The thickness of a film with (001) faces at which Hf2Cu (I4/mmm) reaches a given density of states near the Fermi level

The runs below search for the thickness of a film with (001) faces that gives Hf2Cu (I4/mmm) a density of states near the Fermi level of 1.197 states/eV per atom, allowing 0.060 states/eV per atom either way. They were done with PBEsol in GPAW. The geometries were not relaxed with the method used for the values here, but with PBE. Within this data set, results can only be looked up at 5.6, 11.2, 16.8 and 22.3 Å.

The first setting tried is 16.8 Å, and the result is 1.412 states/eV per atom. The result lies above the target. To learn which way to go, a second run is made at 11.2 Å, giving 1.809 states/eV per atom.

That moved away from the target. The search therefore turns to 22.3 Å, on the other side, which gives 1.161 states/eV per atom. This meets the target of 1.197 states/eV per atom within the tolerance. The search took three runs in total.